Reaching a wanted density in Ir2Si2Ge (I4/mmm) by adjusting the biaxial strain in the (001) plane

The question for Ir2Si2Ge (I4/mmm) is this: at which biaxial strain in the (001) plane does its density come to 10.52 g/cm³, within 0.01 g/cm³? Calculations with PBEsol in the unnamed code will tell us. In answering this, we are restricted to the settings at which a run can be made, namely 0, +0.75, +1.5 and +2.25 %.

Starting at 0 %, we obtain 10.78 g/cm³. We know that stretching a crystal usually lowers its density. With the current value too high, this points us toward +0.75 %, and the run there gives 10.69 g/cm³. A linear estimate from the last two runs places the target near +2.17 %. The nearest setting we can use is +2.25 %, and there the calculation gives 10.52 g/cm³. Since this is within the tolerance of the target, the search ends at this point.